The question addressed was at which pressure the mean nearest-neighbour distance of ReB2 (P6_3/mmc) attains 1.957 Å, within 0.001 Å. It was answered by SevenNet-l3i5 calculations performed with SevenNet 0.13.0. Calculations can be performed only at the following settings: 0, 1.5, 3 and 6 GPa.

At 0 GPa, a value of 1.964 Å was obtained in the first run. A value that is too high has been obtained up to this point. Since pressure usually brings the atoms closer together, the setting 3 GPa is selected next, and the result is 1.957 Å. This lies within the tolerance, and the search is ended.